This section describes a search among 9 crystals that contain magnesium for a band gap of 1.21 eV, with a tolerance of 0.10 eV. Calculations are performed with PW91 in FLEUR MaX-R8.1, one candidate at a time. The geometries are those obtained from an earlier relaxation with PBE.

Known values of the mean atomic mass for the candidates are collected in the table below.

```
candidate	structure	mean atomic mass (u)
MgTiO3	I4/mcm	24
Mg2SiO4	spinel	20
Mg2Pb	antifluorite	85
MgGeO3	R-3	29
Mg3Au	P6_3/mmc	67
CaMgPt6O8	Pm-3	85
MgBe4Cu	F-43m	21
MgAu2SnSe4	C2/m	107
Mg3ZnSe4	P-43m	57
```

For crystals that contain magnesium, it is known from earlier results that a higher mean atomic mass is mostly accompanied by a smaller band gap. This trend is used to select the next candidate.

As the first candidate, MgAu2SnSe4 is calculated, and its band gap comes out as 0.00 eV. This result is below the target, so a crystal with a lower mean atomic mass is taken next: Mg2Pb, whose mean atomic mass is 85 u. It gives 0.00 eV. The last result falls short of the target. A candidate with a lower mean atomic mass is therefore calculated: Mg3ZnSe4 (57 u), which yields 2.06 eV. From the last two results, a linear estimate points to a mean atomic mass of roughly 69 u. Among those left, Mg3Au is closest with 67 u. It returns 0.00 eV. The search was ended at this stage. According to the guiding rule and the values computed so far, a mean atomic mass between 57 u and 67 u would be required. None of the untried candidates has a mean atomic mass in that range. The closest value, 2.06 eV, was obtained for Mg3ZnSe4.